Among 9 crystals that contain tantalum, the aim is a mean nearest-neighbour distance of 2.4997 Å within 0.0200 Å. Candidates are calculated one after another with rVV10 in the unnamed code.

The mean atomic mass, already known, is listed for each candidate below.

| candidate | structure | mean atomic mass (u) |
|---|---|---|
| Ta2O5 | C2/m | 63.1 |
| TaMoTe3S | P3m1 | 115.3 |
| TaSe2 | R3m | 113.0 |
| TaSi2SnC2 | P3m1 | 63.3 |
| TaMo3Se8 | Cm | 91.7 |
| TaSnTeSe3 | P3m1 | 110.7 |
| TaWSe4 | P-6m2 | 113.4 |
| Ta2Nb2Te3Se2S3 | P3m1 | 98.7 |
| Ta3NbS8 | P-3m1 | 74.4 |

Since earlier results for crystals that contain tantalum show a larger mean nearest-neighbour distance mostly where the mean atomic mass is higher, the candidates are chosen with this in mind.

First comes TaWSe4, whose mean nearest-neighbour distance comes out as 2.6032 Å. For TaSnTeSe3, chosen for its lower mean atomic mass of 110.7 u after a result that was too high, the calculation gives 2.7974 Å. Against the rule of thumb, TaSnTeSe3 moved the result away from the target. Clearly the mean atomic mass is not the only factor, and the search goes on. With the value above the target, TaMo3Se8 is tried next for its lower mean atomic mass of 91.7 u. The result is 2.5763 Å. Since the result is too high, the next candidate has a lower mean atomic mass. Ta3NbS8, with 74.4 u, gives 2.4976 Å. The target of 2.4997 Å is met within the tolerance by this crystal, and no further candidates are needed.